## Finding a wanted band gap among crystals of space group Fd-3m that contain nitrogen

We search 8 crystals of space group Fd-3m that contain nitrogen for a band gap of 0.500 eV, within 0.080 eV. Each candidate is calculated in turn with LDA in CP2K 2026.2. Before these calculations, all structures had been relaxed with PBEsol. For each candidate, the mean atomic mass is known in advance. The values are:

| candidate | mean atomic mass (u) |
|---|---|
| Si3N4 | 20.0 |
| ScGaN2 | 35.7 |
| ScAlN2 | 25.0 |
| Zr2CN | 52.1 |
| YScN2 | 40.5 |
| Zr3N4 | 47.1 |
| Ge3N4 | 39.1 |
| Sn3N4 | 58.9 |

Earlier results for crystals of space group Fd-3m that contain nitrogen show that those with a higher mean atomic mass mostly have a smaller band gap. This guides the choice.

We start with Zr2CN, which gives 0.000 eV. The value is below the target, so we pick a lower mean atomic mass. Zr3N4 has 47.1 u and gives 0.448 eV. That is within the tolerance, so this crystal is the one sought. The search took two runs.